**Control of the minimum direct gap of Cd2TeS (P3m1) through the biaxial strain in the (0001) plane**

The aim was a minimum direct gap of 0.734 eV for Cd2TeS (P3m1), within 0.004 eV, by varying the biaxial strain in the (0001) plane. Calculations used HSE06 in PySCF. The structures used here had been relaxed with PBEsol. Only -0.75, 0, +0.75 and +1.5 % are available as settings for the runs.

A first calculation at 0 % yields 0.683 eV. Too low. The next run, at −0.75 %, shows which way to go: it gives 0.648 eV.

The linear estimate is +1.09 %. The nearest setting we can use is +0.75 %. It gives 0.712 eV. A straight line through the last two runs points to about +1.27 %. The run at +1.5 %, the nearest setting, gives 0.735 eV. The search stops here, since the result matches 0.734 eV within the tolerance.

All runs described above are collected in the following table, in order.

| strain (%) | minimum direct gap (eV) |
|---|---|
| 0 | 0.683 |
| −0.75 | 0.648 |
| 0.75 | 0.712 |
| 1.5 | 0.735 |